Using ABINIT with PBE, the band gap is calculated for one candidate at a time, to find which of 9 crystals that contain oxygen has a value of 0.7 eV, within 0.1 eV. For the relaxation of the crystal structures, PBEsol was used, a different method from the one behind these values.

Before the search starts, the mean atomic mass of each candidate is known. The values are given below.

| candidate | mean atomic mass (u) |
|---|---|
| NaLiTa2O6 (R3) | 48.78 |
| BaAl2PbO6 (I-42m) | 49.45 |
| SnSO (P4/nmm) | 55.59 |
| TiSi2GeN4O2 (P1) | 26.47 |
| NbGaO4 (P-4m2) | 37.77 |
| AlInO3 (R3) | 37.96 |
| ZrTiO4 (P-4m2) | 33.85 |
| ZrSO (P4/nmm) | 46.43 |
| In2O3 (R3m) | 55.53 |

For crystals that contain oxygen, previous calculations suggest that a higher mean atomic mass usually goes together with a smaller value of the band gap. The search made use of this trend.

NbGaO4 is calculated first, with a result of 2.4 eV. The value is too high. The next choice is therefore NaLiTa2O6, which has a higher mean atomic mass of 48.78 u, and its result is 3.4 eV. Against the rule of thumb, NaLiTa2O6 gives a value further from the target. So the mean atomic mass is only a rough guide, and more candidates are tried. Since the result is above the target, a crystal with a higher mean atomic mass is chosen next. This is SnSO, whose mean atomic mass is 55.59 u, and it gives 0.0 eV. The last two results give a straight line. The target lies at a mean atomic mass of about 54.19 u. Of the candidates left, In2O3 is closest (55.53 u). It gives 0.6 eV. Since this lies within the tolerance, this crystal is the one being searched for.